**Matching a target effective electron mass within a set of crystals of three elements**

8 crystals of three elements are candidates. Goal: effective electron mass 0.52 mₑ within 0.01 mₑ. The effective electron mass of each is computed in turn with MVS in VASP. Structures: relaxed with HSE06 prior to these calculations.

For each candidate, the minimum direct gap is already available from earlier calculations. Values are listed below.

```
candidate,minimum direct gap (eV)
GeSnS4 (I-4),3.350
Zn2TeSe (P-4m2),2.506
Zn2SeO (P-4m2),1.376
Al3InP4 (Amm2),2.030
AlAuTe2 (I-42d),1.897
GaAgO2 (R-3m),2.522
Zn2SeS (P-4m2),2.884
MgSiP2 (I-42d),1.822
```

Among crystals of three elements, a larger minimum direct gap mostly goes with a larger effective electron mass, according to earlier results. The search uses this. First candidate: Zn2SeS. Its effective electron mass is 0.19 mₑ. The value is too low. GeSnS4, with a larger minimum direct gap of 3.350 eV, comes next and gives 0.51 mₑ. This crystal is the one sought. Search complete.